The question is at which biaxial strain in the (001) plane the volume per atom of Si3GeO8 (Immm) reaches 8.333 Å³, within 0.020 Å³. I answered it with calculations using PBE in SIESTA 5.4.2. The available runs are at -1.5, -0.75, 0, +0.75 and +1.5 %, and computing at any other setting was not possible.

The first run, at 0 %, gives 8.557 Å³. The value so far is too high. Since stretching a crystal usually gives it more volume, the next setting to try is -1.5 %, which gave 8.335 Å³. That is within tolerance of the target, so the search stops here.